### The strain along a shortest lattice vector under uniaxial stress that gives CdF2 (single layer) a chosen minimum optical phonon frequency

The task is to find the strain along a shortest lattice vector under uniaxial stress that brings the minimum optical phonon frequency of CdF2 (single layer) to 234.61 cm⁻¹, within 0.60 cm⁻¹. Each run uses PET-OMat-S in UPET 0.3.1. Only the settings 0, +0.8, +1.6 and +3.2 % are available for this search.

A first run at +3.2 % returns 223.44 cm⁻¹. The first result, from a setting at the end of the range, lies below the target. The remaining settings all lie on one side, and the search picks +1.6 % from them. This run returns 229.16 cm⁻¹.

A straight line through the two latest results meets the target near +0.08 %. The closest available setting is 0 %, which gives 234.98 cm⁻¹. With this result inside the tolerance, the search concludes after three runs.